**Which of the crystals that contain potassium has the wanted band gap**

Among 10 crystals that contain potassium, the question is which has a band gap of 6.79 eV, within 0.30 eV. To answer it, candidates are calculated in turn with r2SCAN in the unnamed code.

Before the search begins, the mean atomic mass is already available for every candidate, as shown below.

\begin{tabular}{lr}
\hline
candidate & mean atomic mass (u) \\
\hline
KLaMgWO6 (F-43m) & 48.21 \\
K2ICl (R-3m) & 60.14 \\
KBr3 (Cu3Au type) & 69.70 \\
KSrZrSbO6 (F-43m) & 43.57 \\
K2PtCl6 (Fm-3m) & 54.00 \\
KF (NiAs type) & 29.05 \\
K2Br3 (P-3m1) & 63.58 \\
KCl (rock salt) & 37.27 \\
KF (Imm2) & 29.05 \\
KZnPF (P4/nmm) & 38.61 \\
\hline
\end{tabular}

Within crystals that contain potassium, the band gap has mostly been smaller where the mean atomic mass is higher, according to earlier results. This rule, limited to crystals that contain potassium, steers the choice of candidates. For K2PtCl6, the first candidate, the calculated band gap is 2.05 eV. Since the result lies below the target, we turn to a crystal with a lower mean atomic mass. This is KF (NiAs type), at 29.05 u, and it gives 6.86 eV. This crystal is the one that was looked for, so the search ends here.